# Finding the biaxial strain in the (100) plane at which CrMoSi2 (P2_1) reaches a given mean nearest-neighbour distance

Consider CrMoSi2 (P2_1). Calculations with CHGNet 0.3.0 in the chgnet package are used to find the biaxial strain in the (100) plane at which its mean nearest-neighbour distance equals 2.4454 Å, to within 0.0008 Å. The setting cannot be varied freely here, because results can be obtained at -1.6, -0.8, 0, +0.8 and +1.6 % and at no other values.

Starting at 0 %, we find 2.4408 Å.
So far the value is too low. Since stretching a crystal usually moves its atoms apart, the next setting should lie on the side that corrects this, and we therefore try +1.6 %, which gives 2.4474 Å.
The straight line through the two latest runs meets the target at about +1.12 %. Taking the nearest available setting, +0.8 %, we find 2.4436 Å.
The settings +0.8 % and +1.6 % are neighbours among those available, and the target of 2.4454 Å lies between their results, yet neither result falls within the tolerance. The closer of the two is +0.8 %, with 2.4436 Å. A straight line drawn between the two results would reach the target at about +1.18 %.